## Search over biaxial strain in the (10-10) plane for a wanted mean nearest-neighbour distance of AlGaCu2O4 (P-3m1)

Using MACE with MACE-MPA-0, the search determines the biaxial strain in the (10-10) plane at which the mean nearest-neighbour distance of AlGaCu2O4 (P-3m1) equals 1.907 Å, within a tolerance of 0.003 Å. No runs can be made between the listed settings, which are 0, +1.2, +2.4 and +3.6 %.

The initial run is made at +3.6 % and returns 1.940 Å. The value obtained so far is too high. Because stretching a crystal usually moves its atoms apart, the search moves to +1.2 %, which gives 1.913 Å.

The last step moved the value in the right direction but not far enough, so the next run goes further, to 0 %, and gives 1.899 Å. The settings 0 % and +1.2 % are neighbours among those available, and the target of 1.907 Å lies between their results, yet neither result falls within the tolerance. The closest is +1.2 %, with 1.913 Å. A straight line between the two results reaches the target at about +0.7 %.

All of these runs are collected in the following table, in the sequence in which they were carried out.

<table>
<tr><th>strain (%)</th><th>mean nearest-neighbour distance (Å)</th></tr>
<tr><td>3.6</td><td>1.940</td></tr>
<tr><td>1.2</td><td>1.913</td></tr>
<tr><td>0</td><td>1.899</td></tr>
</table>